We search 11 crystals of two elements for a density of 9.2 g/cm³ within 0.3 g/cm³, calculating each candidate separately with MACE-MPA-0 in MACE.

We already know the mean atomic mass of every candidate, as the following table shows.

| candidate | mean atomic mass (u) |
|---|---|
| SiC (Cm) | 20.05 |
| Co5Ir (Cmmm) | 81.15 |
| AgPd (P3m1) | 107.15 |
| RuAs (NiAs type) | 88.00 |
| HfSi (CsCl type) | 103.29 |
| K3Bi (Fm-3m) | 81.57 |
| Mg3As2 (Pn-3m) | 44.55 |
| MnSi (zinc blende) | 41.51 |
| TiO2 (rutile) | 26.62 |
| Si5Ge (P2/m) | 35.51 |
| VCr2 (cubic Laves) | 51.64 |

Earlier results for crystals of two elements show that those with a higher mean atomic mass mostly have a higher density. This guides the choice among the candidates. K3Bi comes first and gives a density of 3.4 g/cm³. Too low, so we choose AgPd, whose mean atomic mass is higher at 107.15 u. Its result is 10.7 g/cm³. A linear estimate from the last two results places the target near a mean atomic mass of 101.89 u. The closest remaining candidate is HfSi, at 103.29 u, which yields 9.4 g/cm³. With 9.4 g/cm³, HfSi meets the target of 9.2 g/cm³. The search takes three runs.